I search for the pressure that brings the Young's modulus of BP (zinc blende) to 410.0 GPa ± 3.0 GPa, calculating with PBEsol in Quantum ESPRESSO 7.5. Runs are available at 0, 5, 10 and 20 GPa and at no other settings.

At 0 GPa, the result is 370.7 GPa.
My first run used the setting at one end of the range, and its result came out too low. That leaves only settings on one side, so I ran 10 GPa next, which gives 409.1 GPa.
This result lies within the tolerance of the target, and I stop after two runs.